## Matching a target volume per atom within crystals of space group P4/mmm

We search 13 crystals of space group P4/mmm for one with a volume per atom of 26.92 Å³, within 0.80 Å³, and calculate the volume per atom with PBE in VASP 6.6.1 for one candidate at a time. Each candidate comes with a known mean atomic mass, listed below.

| candidate | mean atomic mass (u) |
|---|---|
| KCl | 37.27 |
| Sc2BP3 | 32.27 |
| Al3BN2 | 19.96 |
| Ca2Sn2N | 66.32 |
| Sc4BP3 | 35.44 |
| GaAs5 | 74.06 |
| GeSb4Se | 106.44 |
| InFe2B | 59.33 |
| La3YO2 | 89.61 |
| NbC2 | 38.98 |
| LuYAs2 | 103.43 |
| Si2GeC3 | 27.47 |
| Sc2AlN3 | 26.49 |

Earlier results for crystals of space group P4/mmm show that those with a higher mean atomic mass mostly have a larger volume per atom, and this guides the choice.

First we calculate Sc4BP3 and obtain 17.90 Å³.

The last value lies below the target, so the next candidate needs a higher mean atomic mass. We choose La3YO2 (89.61 u), which gives 22.35 Å³.

To bring the value up, we take GeSb4Se, a crystal with a higher mean atomic mass of 106.44 u. The result is 29.17 Å³.

By linear estimate from the last two results, the target lies near a mean atomic mass of 100.89 u. The closest remaining candidate, LuYAs2 at 103.43 u, gives 23.98 Å³.

After four runs, the search stops here. The results point to a mean atomic mass between 103.43 u and 106.44 u for the wanted crystal, yet no untried candidate lies in that interval. The nearest value comes from GeSb4Se, with 29.17 Å³.